The aim here is to find the strain along [001] under uniaxial stress at which the volume per atom of Cu3Ag3Sn2 (Pm) reaches 17.043 Å³, within 0.007 Å³. This is done with calculations using PBE in VASP 6.6.1. No settings other than -1, 0, +1 and +2 % can be used in the calculations.

The value at 0 %, the first setting tried, is 17.093 Å³. The current result is too high. From physics it is known that stretching a crystal usually gives it more volume. Following this, the next run used -1 % and gave 17.040 Å³. This is within the tolerance of the target, so the search ends here. If the runs are interpolated, the setting for exactly 17.043 Å³ comes out as about -0.94 %.